### Screening crystals of space group Cmmm that contain oxygen by band gap

We want to find, among 11 crystals of space group Cmmm that contain oxygen, a crystal whose band gap is 1.26 eV, allowing 0.06 eV. The band gap is calculated for one candidate after another with LDA in CP2K 2026.2. The mean atomic mass is already known for each candidate, as listed below.

```json
[
  {"candidate": "GeSnO4", "mean atomic mass (u)": 42.6},
  {"candidate": "ZrTi2O", "mean atomic mass (u)": 50.7},
  {"candidate": "SiSn3O8", "mean atomic mass (u)": 42.7},
  {"candidate": "Ni2PbO3", "mean atomic mass (u)": 62.1},
  {"candidate": "VCdO3", "mean atomic mass (u)": 42.3},
  {"candidate": "TiSiO4", "mean atomic mass (u)": 23.3},
  {"candidate": "VGaO4", "mean atomic mass (u)": 30.8},
  {"candidate": "ZnCdO2", "mean atomic mass (u)": 52.4},
  {"candidate": "GeSn3O8", "mean atomic mass (u)": 46.4},
  {"candidate": "ZrTiO4", "mean atomic mass (u)": 33.8},
  {"candidate": "BiVO4", "mean atomic mass (u)": 54.0}
]
```

For crystals of space group Cmmm that contain oxygen, earlier results suggest that where the mean atomic mass is higher, the band gap is mostly smaller. That points us toward the next candidate.

The first candidate is Ni2PbO3, and its band gap comes out as 0.00 eV. Too low. The next candidate, GeSnO4, has a lower mean atomic mass of 42.6 u and gives 1.23 eV. With this crystal the target of 1.26 eV is met, and the search ends after two runs.